Finding the biaxial strain in the (0001) plane that sets the density of YOs2 (P6_3/mmc)

At which biaxial strain in the (0001) plane does the density of YOs2 (P6_3/mmc) reach 14.95 g/cm³, within 0.04 g/cm³? Calculations with PBEsol in SIESTA 5.4.2 answer this. Only the values -4.5, -3, -1.5 and 0 % can be sampled in the calculations.

We start at -4.5 %. The result is 15.48 g/cm³.

The value is too high at this point. We moved to -3 %, since stretching a crystal usually lowers its density. The new value is 15.21 g/cm³.

A straight line through the last two runs reaches the target at about -1.6 %. The nearest available setting is -1.5 %, which gives 14.95 g/cm³.

This meets the target of 14.95 g/cm³ within the tolerance. The search ends.